The mean nearest-neighbour distance of ZnCo2Si (P4/mmm) as a function of share of Zn replaced by Cd

The question is which share of Zn replaced by Cd gives ZnCo2Si (P4/mmm) a mean nearest-neighbour distance of 2.397 Å, within 0.003 Å. Runs at several settings with r2SCAN+rVV10 in the unnamed code answer it. For reference, the available settings are 0, 33.3, 66.7 and 100 %, and no others.

We begin at 100 %, which gives 2.427 Å.

A value above the target at the outermost setting leaves settings on one side only. The next, 33.3 %, yields 2.371 Å.

A linear estimate based on the two most recent runs points to about 64 %. Running at the nearest setting, 66.7 %, gives 2.397 Å.

This falls within the tolerance, so the search is complete.

All runs described so far appear in the following table, in the order they were carried out.

```
share replaced (%)  mean nearest-neighbour distance (Å)
100                                               2.427
33.3                                              2.371
66.7                                              2.397
```